# Finding the shear strain between [010] and [001] at which BaSrZr2O6 (Amm2) has a given minimum direct gap

Find the shear strain between [010] and [001] for which the minimum direct gap of BaSrZr2O6 (Amm2) equals 3.742 eV, within 0.008 eV. The calculations use optB86b-vdW and run in VASP 6.6.1. The atomic positions and cells had already been relaxed with PBEsol. Only the following settings can be computed: 0, +1.5, +3 and +4.5 %.

At 0 %, the first calculation gives 3.580 eV. Since the first run sits at the end of the range and gives a value that is too low, only one direction is open. We try +3 %. This gives 3.665 eV. A straight line through the last two runs reaches the target at about +5.7 %. The nearest setting available is +4.5 %. It gives 3.737 eV. This is within the tolerance, so the search ends.